It is asked at which thickness of a film with (10-10) faces the mean nearest-neighbour distance of AlP (wurtzite) reaches 2.3391 Å, within 0.0020 Å. The question is answered by calculations with PBEsol in Quantum ESPRESSO 7.5. The settings open to calculation are restricted to 6.7, 10, 13.4 and 16.7 Å.

A value of 2.3223 Å results from the first run, at 10 Å.

Because the value is too low and the direction of the required change is not yet known, a second calculation is performed at 16.7 Å. The result is 2.3394 Å. The tolerance is thereby met, and no further runs are needed.